Among 13 crystals that contain fluorine, we look for one with a band gap within 0.20 eV of 1.75 eV. Calculations with PBE in the unnamed code are run for one candidate at a time.

For each candidate the formation energy is already known from earlier calculations:

| candidate | structure | formation energy (eV/atom) |
|---|---|---|
| Cs2NaMoF6 | Fm-3m | -2.64 |
| K4CrPtF12 | R-3m | -2.45 |
| FeNiF4 | Cmmm | -1.81 |
| Mo2P3F3 | Cmmm | -0.84 |
| Ba3CaCl4F4 | I4mm | -3.25 |
| Li2ClF | P3m1 | -2.32 |
| GaTlF4 | I-4m2 | -2.30 |
| CaCdPF | P4/nmm | -1.74 |
| RbBe2BO3F2 | R32 | -2.83 |
| Cs4PtIrF12 | P-3m1 | -2.19 |
| CuBiF4 | Cmmm | -1.79 |
| Rb2IrF6 | P-3m1 | -2.19 |
| Tl2SnF6 | P-3m1 | -2.25 |

Earlier results for crystals that contain fluorine show that those with a higher formation energy mostly have a smaller band gap. This guides the choice. For the first candidate, RbBe2BO3F2, the calculation gives 5.91 eV. This is too high, so the next candidate should have a higher formation energy: CuBiF4, with -1.79 eV/atom. It gives 0.00 eV. This is too low, so the next candidate should have a lower formation energy: Cs4PtIrF12, with -2.19 eV/atom. It gives 0.00 eV. Since the value is too low, we choose Cs2NaMoF6, whose formation energy is lower, at -2.64 eV/atom. Its result is 2.13 eV. A linear estimate based on the last two results points to a formation energy of about -2.56 eV/atom. We take K4CrPtF12, whose formation energy of -2.45 eV/atom is closest among those left, and get 0.00 eV. The search therefore ends without a match. Taken together, the results so far and the rule that guided the search place the formation energy of the wanted crystal between -2.64 eV/atom and -2.45 eV/atom, yet none of the untried candidates falls in that range. The nearest value came from Cs2NaMoF6, at 2.13 eV. This conclusion rests on five runs.